### Finding the pressure that gives BeS (zinc blende) its wanted isotopically pure lattice thermal conductivity at 300 K

Calculations with PBEsol in VASP tell us at which pressure the isotopically pure lattice thermal conductivity at 300 K of BeS (zinc blende) equals 382.5 W/(m K) within 9.0 W/(m K). Only the settings 0, 3, 6, 9 and 12 GPa are available for a run, and the search stays within them.

At 0 GPa, the first calculation yields 205.5 W/(m K). The search starts at the end of the available range, but the value there is too low. As a result, every remaining candidate lies on one side, and 3 GPa comes next. It yields 257.8 W/(m K).

A straight line through the last two runs reaches the target at about 10.2 GPa. The nearest available setting is 9 GPa, and it gives 352.3 W/(m K). A linear estimate from the last two runs puts the target near 10.9 GPa. We run the nearest available setting, 12 GPa, and obtain 385.7 W/(m K). With this value inside the tolerance, no further run is needed.

The table below lists every run described above, in the order in which we make them.

| pressure (GPa) | lattice thermal conductivity at 300 K, single isotopes (W/(m K)) |
|---|---|
| 0 | 205.5 |
| 3 | 257.8 |
| 9 | 352.3 |
| 12 | 385.7 |